Finding the right biaxial strain in the (0001) plane for a chosen mean nearest-neighbour distance in GaInTeSe (R3m)

Calculations with PBE+D3(BJ), run in VASP, are used to find the biaxial strain in the (0001) plane that brings the mean nearest-neighbour distance of GaInTeSe (R3m) to 2.6366 Å, allowing 0.0020 Å either way. Only certain settings are open to the calculations here, namely -3, -1.5, 0, +1.5 and +3 %.

We begin at 0 %, which yields 2.6465 Å.

Because stretching a crystal usually moves its atoms apart, a value that is too high points towards -1.5 %. Running that setting yields 2.6368 Å.

That lies within the tolerance, and no further runs are needed.